The question is which of 14 crystals that contain gallium has a formation energy of -0.5970 eV/atom, within 0.0900 eV/atom. I calculate the formation energy for one candidate at a time with MACE-MPA-0+D3(BJ) in MACE 0.3.16. For each candidate the mean nearest-neighbour distance is available from earlier calculations and is listed here.

```
candidate    structure  mean nearest-neighbour distance (Å)
ScGaO3          Pmn2_1                               1.9776
AlGa5Sb2As4         P1                               2.4890
GaInCu2O4         P2/m                               1.9081
Sc3AlGaN5         I4mm                               2.1332
MgGa2O4         spinel                               1.9840
GaBi3O6             R3                               2.1290
GaIn3Sb4            Pm                               2.7402
Al3Ga2As3P2         Cm                               2.3868
AlGa3O6             Cm                               1.8637
Ga2TeS2         I4_1md                               2.3579
Ga3AlN4             Cm                               1.9198
AlGa2N3          I-4m2                               1.9201
Ga3SbAsP            Cm                               2.4259
AlGaIn3N5          R3m                               2.0064
```

For crystals that contain gallium, earlier results show the mean nearest-neighbour distance and the formation energy mostly rising together: a larger mean nearest-neighbour distance, a higher formation energy. I choose the candidates with this in mind.

Run 1: Ga3SbAsP, with a formation energy of -0.2583 eV/atom. With the result above the target, I go to a smaller mean nearest-neighbour distance and calculate Ga2TeS2 (2.3579 Å). It gives -0.6241 eV/atom. With this crystal the target is met, and I end the search after two runs.